The formation energy of 16 crystals of four elements is calculated one candidate at a time, with MACE-MPA-0 in MACE, until one comes within 0.10 eV/atom of −1.80 eV/atom.

For each candidate, the mean nearest-neighbour distance has been determined in earlier calculations:

```
candidate    structure  mean nearest-neighbour distance (Å)
HfTaSiC         P4/mmm                               2.4361
BaAu2SnO4        P-3m1                               2.1110
KScSn2O6          Pmm2                               2.0991
TiAl2BiO6       P4/mmm                               2.0008
GaCoAgSb        Pmn2_1                               2.5087
ZrHfTi4N6           Pm                               2.1515
ZrHfCd2O6       P4/mmm                               2.2159
Hf2CoPt3Si4       C222                               2.4397
Fe7Co3NiPd3       P4mm                               2.5440
Al2GaIn4As7        R3m                               2.5565
TiAl2GaO6           R3                               1.9128
HfTi2TaSi4        Pmmm                               2.5997
ZrHfPtP         P2_1/m                               2.6028
FeCo2Ni4Au        Pmm2                               2.5155
GaInTeSe          Amm2                               2.7222
Li4Fe4BiAs3       P4mm                               2.5168
```

The choice was guided by a trend found in earlier results for crystals of four elements: where the mean nearest-neighbour distance is larger, the formation energy is mostly higher as well.

The search begins with KScSn2O6, which gives −2.12 eV/atom. The result lies below the target, so ZrHfTi4N6, whose mean nearest-neighbour distance is larger at 2.1515 Å, is calculated next. It yields −1.74 eV/atom. As the result lies within the tolerance, the search ended with this crystal.